The question is which pressure gives Al2B2SbN3 (P3m1) a density of 4.611 g/cm³, allowing a deviation of 0.020 g/cm³. I answer it with VASP, at the PBEsol level. For this question I am restricted to runs at 0, 5, 10, 15 and 20 GPa.

Beginning with 0 GPa, I get 4.483 g/cm³. With the value too low at this point, I use the fact that pressure raises the density. Accordingly I run 5 GPa next, which gives 4.615 g/cm³.

This meets the target of 4.611 g/cm³ within the tolerance, so no further run is needed. Interpolation between the runs puts exactly 4.611 g/cm³ at about 4.85 GPa.